I have 10 crystals of two elements to choose from, and I want one with a volume per atom of 13.330 Å³ within 0.700 Å³. I compute the volume per atom for one candidate at a time, with r2SCAN+D3(BJ) in VASP 6.6.1.

For every candidate I already have the mean atomic mass, given in this table.

| candidate | mean atomic mass (u) |
|---|---|
| SnC (rock salt) | 65 |
| TeI (C2/m) | 127 |
| TeSe (C2) | 103 |
| InS (P6_3/mmc) | 73 |
| BiCl (C2/m) | 122 |
| TiSe2 (R-3m) | 69 |
| La3In (Cu3Au type) | 133 |
| BSb (R-3m) | 66 |
| VS2 (CdI2 type) | 38 |
| SiO2 (P6_222) | 20 |

I used a trend from earlier results for crystals of two elements. Those with a higher mean atomic mass mostly also have a larger volume per atom.

First I calculated TiSe2, and the volume per atom is 22.474 Å³.

The value is above the target. I therefore chose VS2, with its lower mean atomic mass of 38 u, and got 16.832 Å³.

Above target, so the next candidate is SiO2, with a lower mean atomic mass of 20 u. It gives 13.574 Å³.

I therefore ended the search here, since this is the crystal I set out to find.